For ZnTe (wurtzite), the thickness of a film with (10-10) faces is adjusted until the calculated ionisation energy lies within 0.008 eV of 5.310 eV. All runs use PBE in SIESTA. Runs can be performed at 3.8, 7.5, 11.3 and 15.1 Å, and at no other setting.

A first calculation at 15.1 Å returns 5.287 eV. An extreme setting was used first and gave a value below the target. The search is thus confined to the settings on the opposite side, of which 11.3 Å is taken next. It yields 5.306 eV. This meets the target: at 11.3 Å the value is 5.306 eV.